Question: which strain along [111] under uniaxial stress gives PbSe (rock salt) a maximum zone-centre phonon frequency without LO shift of 57.1 cm⁻¹, to within 0.9 cm⁻¹? Runs with UPET at the PET-OMAD-S level settle it. No setting other than -3.6, -2.4, -1.2 and 0 % can be run.

The run at −2.4 % comes first and gives 58.7 cm⁻¹. Since the value is too high and one run leaves the direction open, we test −1.2 % and get 54.3 cm⁻¹. Between the neighbouring settings −2.4 % and −1.2 % the result passes 57.1 cm⁻¹, but neither lies within tolerance. The best available is −2.4 %, giving 58.7 cm⁻¹. A linear estimate places the target at about −2.0 %.